We search 8 crystals of four elements for one with a formation energy of -2.69 eV/atom within 0.10 eV/atom, calculating formation energy with PBEsol in SIESTA for one candidate at a time. The mean atomic mass of each candidate is known beforehand and listed below.

```
candidate            mean atomic mass (u)
Sc12MnCoTe4 (P-62m)                    65
In4SeC2S (I-4)                         74
Cd2Hg3Te4Se (Cm)                      142
CaFe2S2O (Pmmn)                        39
Zr4HfC2O3 (R-3m)                       62
ZnHg7Te5Se3 (R3m)                     147
KNaNb2O6 (R3m)                         34
Mg2TaAlO6 (Fm-3m)                      35
```

Previous results for crystals of four elements establish a tendency for the formation energy to be higher where the mean atomic mass is higher. The search makes use of this.

The first candidate, Zr4HfC2O3, gives a formation energy of -2.07 eV/atom.

This is above the target, so the next candidate has a lower mean atomic mass: CaFe2S2O, with a mean atomic mass of 39 u. It gives -1.23 eV/atom.

Contrary to the rule, the result for CaFe2S2O is further from the target. Mean atomic mass therefore does not fully control the result. The next candidate, KNaNb2O6, has a lower mean atomic mass of 34 u, chosen because the last result was too high. Its result is -2.74 eV/atom.

This crystal is therefore identified as the one sought, and no further candidates are examined.